In this exercise, the mean nearest-neighbour distance of 14 crystals of space group Fm-3m is calculated one candidate at a time, using PET-MAD-S 1.6 in UPET 0.3.1, until one comes within 0.03 Å of 2.45 Å.

The table below lists the mean atomic mass of each candidate, which is already known.

| candidate | mean atomic mass (u) |
|---|---|
| LuYF6 | 47.23 |
| YScF6 | 30.98 |
| Cs2LiYCl6 | 57.44 |
| Au3Pd | 174.33 |
| CaSnF6 | 34.10 |
| Li6MgCl8 | 23.30 |
| KZr2BiO6 | 52.65 |
| Rb2InAgCl6 | 60.63 |
| Li3Pb | 57.00 |
| Sr2MgWO6 | 47.94 |
| Cs2CdPbI6 | 134.68 |
| Cs2CdPbF6 | 69.94 |
| Li3Pt | 53.98 |
| NaLaZr2O6 | 44.03 |

In earlier results for crystals of space group Fm-3m, crystals with a higher mean atomic mass have usually had a larger mean nearest-neighbour distance. The search makes use of this trend. For KZr2BiO6, the first candidate, the calculated mean nearest-neighbour distance is 2.24 Å. To bring the value up, we pick a crystal with a higher mean atomic mass: Cs2CdPbF6, at 69.94 u. This gives 2.46 Å. As this falls within the tolerance, the search ends with this crystal, after two runs in total.